The task: find one of 9 crystals of space group Im-3m that contain iron whose elastic constant C12 is 60.4 GPa, within 2.0 GPa. We calculate candidates one by one with PET-OMat-S in UPET.

Here is the volume per atom of each candidate, as known from earlier calculations.

| candidate | volume per atom (Å³) |
|---|---|
| MnFe4Co3 | 11.34 |
| Mn3Fe5 | 11.18 |
| Fe4Co3Ni | 11.47 |
| Ga4Fe | 17.31 |
| Fe4Co3Pd | 12.23 |
| Fe4Co3Pt | 12.30 |
| Fe5W3 | 13.04 |
| Ga4FeIr3 | 13.77 |
| FeAu7 | 17.51 |

Among crystals of space group Im-3m that contain iron, a larger volume per atom mostly goes with a lower elastic constant C12, as earlier results show. This guides our next pick. Candidate one is MnFe4Co3. The calculation gives 156.8 GPa. We need a lower value, so we move to a larger volume per atom. Ga4Fe has 17.31 Å³ and gives 60.5 GPa. This crystal fits the target of 60.4 GPa. We end the search here.